PBEsol calculations in the unnamed code are run on 14 crystals of space group Cmcm that contain nickel, one at a time, until one shows a formation energy of -0.403 eV/atom within 0.070 eV/atom. The volume per atom of every candidate is known from earlier calculations and listed below.

```
candidate  volume per atom (Å³)
ZrNi                      16.16
SrNiSO2                   14.55
BaNiO2                    15.26
NiMo3B3                   10.11
FeNiSi                    10.68
ScZnNi                    14.95
AlNi                      12.22
Hf3Ni2Si3                 14.87
CaNiO2                    12.21
NiPbO2                    14.56
FeNi6Pt                   11.17
NiC                        7.96
NiP                       11.80
Al3NiCuRh                 12.91
```

Among crystals of space group Cmcm that contain nickel, a larger volume per atom has mostly gone with a lower formation energy in earlier results, and the search uses this.

The search starts with FeNi6Pt, which yields -0.060 eV/atom.

The result lies above the target. A crystal with a larger volume per atom comes next, AlNi (12.22 Å³), and gives -0.446 eV/atom.

This is the crystal the search was looking for. It took two runs.